This section follows a search through 9 crystals of two elements for a heat capacity at 300 K of 25.0 J/(K·mol of atoms), with a tolerance of 0.2 J/(K·mol of atoms), where each candidate was calculated in turn with PET-OMAD-S in UPET.

The candidates are listed below together with their mean atomic mass, known in advance.

| candidate | structure | mean atomic mass (u) |
|---|---|---|
| TiAs | NiAs type | 61.4 |
| SrH2 | fluorite | 29.9 |
| YNi2 | cubic Laves | 68.8 |
| TiO | NiAs type | 31.9 |
| Ge5Sn3 | P-43m | 89.9 |
| SrPd | Cmcm | 97.0 |
| ZnPt | P4/mmm | 130.2 |
| NiMo3 | Cu3Au type | 86.6 |
| CdAs2 | I4_122 | 87.4 |

The choice of candidates was guided by a trend seen earlier for crystals of two elements: where the mean atomic mass is higher, the heat capacity at 300 K is mostly higher as well. The first candidate is CdAs2, whose heat capacity at 300 K comes out as 23.9 J/(K·mol of atoms). The value is too low, which points to a crystal with a higher mean atomic mass, and SrPd, whose mean atomic mass is 97.0 u, yields 24.9 J/(K·mol of atoms). This is the crystal the search was looking for, so no further candidates were examined.